Target: a formation energy of -0.417 eV/atom (tolerance 0.070 eV/atom) among 10 crystals that contain gallium. I run PBE+U in VASP on one candidate after another. I collect the volume per atom of each candidate from earlier calculations in the table below.

| candidate | structure | volume per atom (Å³) |
|---|---|---|
| AlGaCo2O5 | P6_3/mmc | 11.0 |
| MnGa2O5 | Cmcm | 11.2 |
| SrGaFeO4 | Pnma | 11.6 |
| GdAl4Ga4Cu4 | I4/mmm | 15.7 |
| Gd2Ga6AuSi4 | R-3m | 20.6 |
| MnGa2As3O12 | C2 | 15.1 |
| Li2Mn3GaO8 | P2/c | 10.4 |
| Na2LiGdGa8 | P6/mmm | 21.0 |
| Eu2MgGa2 | P4/mbm | 28.0 |
| Gd15Al4Ga | R3 | 28.9 |

Earlier results for crystals that contain gallium show that those with a larger volume per atom mostly have a higher formation energy. I use this to choose the next candidate.

For Gd2Ga6AuSi4, the first candidate, the formation energy is -0.269 eV/atom.

Above target, so I go to GdAl4Ga4Cu4, with a smaller volume per atom of 15.7 Å³, and get -0.270 eV/atom.

Since the value is too high, I pick MnGa2As3O12, whose volume per atom is smaller at 15.1 Å³. Result: -1.861 eV/atom.

Stopping the search. The rule I followed, together with the results so far, points to a volume per atom between 15.1 Å³ and 15.7 Å³ for the crystal I am after. I have no untried candidate in that window. Of everything I computed, GdAl4Ga4Cu4 came closest, at -0.270 eV/atom.